### Selecting one of the crystals that contain titanium by its mean nearest-neighbour distance

Calculations with MACE-MPA-0 in MACE were made one candidate at a time to find which of 13 crystals that contain titanium had a mean nearest-neighbour distance of 2.6238 Å, with a tolerance of 0.0300 Å. The values of the mean atomic mass, known in advance for each candidate, are collected below.

| candidate | mean atomic mass (u) |
|---|---|
| HfTi2MoSi4 (Pmm2) | 60 |
| TiW (P4/mmm) | 116 |
| CdTiO3 (R-3) | 42 |
| Ti2Mo2CN3 (Imm2) | 43 |
| Ti3Al2Co2 (C2/m) | 45 |
| TiSi (Pnma) | 38 |
| KLaTi2O6 (P4/mmm) | 37 |
| CaTi2PbO6 (R3m) | 44 |
| TiSi2GeO8 (Pm) | 25 |
| Ti2Al3C4 (P6_3/mmc) | 25 |
| TiNb2C3 (Immm) | 45 |
| SrTi3O6 (P4/mmm) | 33 |
| Ti5V3Cr16 (P-43m) | 51 |

Earlier results for crystals that contain titanium had shown that those with a higher mean atomic mass mostly had a larger mean nearest-neighbour distance, and this guided the choice.

Starting with CdTiO3, the calculation gave 1.9611 Å. As the value was below the target, TiW was calculated next, having a higher mean atomic mass, 116 u. It gave 2.6639 Å. Since the result was too high, the search moved to HfTi2MoSi4, a crystal with a lower mean atomic mass of 60 u. Its value was 2.5632 Å. The search concluded after three runs without identifying the crystal. The interval from 60 u to 116 u was where its mean atomic mass should have fallen, as judged from the results and the rule that had directed the search. None of the untried candidates had a value in that range. The closest value recorded was 2.6639 Å, belonging to TiW.